### Picking one of the point defects in crystals that contain molybdenum by its substitution energy

Among 11 point defects in crystals that contain molybdenum, I looked for one with a substitution energy of 1.19 eV to within 0.20 eV. The calculations were done with r2SCAN+rVV10 in the unnamed code, one candidate at a time.

We already have the change in volume per atom of each candidate from earlier calculations. I have listed them here:

| candidate | crystal structure | defect | change in volume (%) |
|---|---|---|---|
| ReMo3S8 | Pmm2 | Bi-doped, cell of 24 atoms | 4.92 |
| Mo3Se4 | R-3 | W-doped, cell of 28 atoms | -0.16 |
| MoS2 | P6_3/mmc | Zn-doped, cell of 54 atoms | 0.54 |
| WMoS4 | P-3m1 | Br-doped, cell of 48 atoms | 0.44 |
| TiNb2Mo3 | P4/mmm | Cr-doped, cell of 24 atoms | -1.58 |
| MoN | WC type | Cr-doped, cell of 36 atoms | -0.46 |
| MoSi2 | I4/mmm | Mn-doped, cell of 27 atoms | -1.27 |
| VMoN2 | P6_3/mmc | Ni-doped, cell of 32 atoms | 0.54 |
| CsLiMoO4 | F-43m | Co-doped, cell of 28 atoms | 1.65 |
| WMoTeSe3 | Cm | Sb-doped, cell of 24 atoms | 0.84 |
| WMo3Te5S3 | Cm | Cl-doped, cell of 24 atoms | 0.36 |

In earlier results for point defects in crystals that contain molybdenum, the ones with a larger change in volume per atom were mostly also the ones with a higher substitution energy, and that guided the order of the search.

First came Co-doped CsLiMoO4. Its substitution energy came out at 4.23 eV. The result lies above the target. The next candidate was Cr-doped MoN, with a smaller change in volume per atom of -0.46 %, and it gave -0.55 eV. A linear estimate from the last two results points to a change in volume per atom of about 0.31 %. I took Cl-doped WMo3Te5S3, the nearest of those left with 0.36 %, and got 1.02 eV. Since that is close enough to 1.19 eV, this crystal is the one the search was meant to find, and the search ends after three runs.